Finding the biaxial strain in the (001) plane that gives Zn2CdHgTe4 (Cm) a chosen mean nearest-neighbour distance

Which biaxial strain in the (001) plane gives Zn2CdHgTe4 (Cm) a mean nearest-neighbour distance of 2.6742 Å, within 0.0009 Å? Calculations with PBEsol, carried out in Quantum ESPRESSO, settle this. No settings other than -1, -0.5, 0, +0.5 and +1 % can be run.

At 0 %, the first calculation gives 2.6782 Å. The value so far is too high. It is known that stretching a crystal usually moves its atoms apart. The next run therefore uses -1 %, which gives 2.6687 Å.

Drawing a straight line through the two latest points places the target near -0.42 %. The run is made at -0.5 %, the nearest available setting, and gives 2.6737 Å. With this value the target is reached within the tolerance. The search is complete.

All runs discussed so far are collected in the following table, in the order of their execution.

```
strain (%),mean nearest-neighbour distance (Å)
0,2.6782
-1,2.6687
-0.5,2.6737
```